Goal: a maximum zone-centre phonon frequency without LO shift of 537 cm⁻¹ ± 20 cm⁻¹ among 15 crystals of three elements. Candidates are calculated one by one (r2SCAN, VASP 6.6.1).

Mean nearest-neighbour distance for each candidate, from earlier calculations:

| candidate | structure | mean nearest-neighbour distance (Å) |
|---|---|---|
| CaGa2P2 | P6_3/mmc | 2.523 |
| GaAlSb2 | P-4m2 | 2.666 |
| KMgF3 | cubic perovskite | 2.150 |
| KLuS2 | R-3m | 2.824 |
| La2Se2S | P-6m2 | 2.916 |
| GaAlN2 | P-4m2 | 1.906 |
| In4BiSb3 | P-43m | 2.855 |
| GaSnTe2 | P4/mmm | 3.069 |
| CsHgCl3 | cubic perovskite | 2.886 |
| HgCdTe2 | P-4m2 | 2.842 |
| HfTiN2 | P4/mmm | 2.198 |
| Ca2MgS3 | P-3m1 | 2.744 |
| CoNiTe2 | P-3m1 | 2.613 |
| MgAgSb | half-Heusler | 2.818 |
| Cd3TeSe2 | P3m1 | 2.687 |

Guide: for crystals of three elements, earlier results show a lower maximum zone-centre phonon frequency without LO shift mostly where the mean nearest-neighbour distance is larger.

1. First: GaAlN2, giving 709 cm⁻¹.
2. Above the target, so a larger mean nearest-neighbour distance is needed: HfTiN2, at 2.198 Å, gives 565 cm⁻¹.
3. Too high. Next is CaGa2P2, whose mean nearest-neighbour distance is larger (2.523 Å). Result: 334 cm⁻¹.

The search closes without a find. Between 2.198 Å and 2.523 Å, where the results and the guiding rule put the mean nearest-neighbour distance of the wanted crystal, there is no untried candidate. Of all results, the one for HfTiN2 came closest, at 565 cm⁻¹.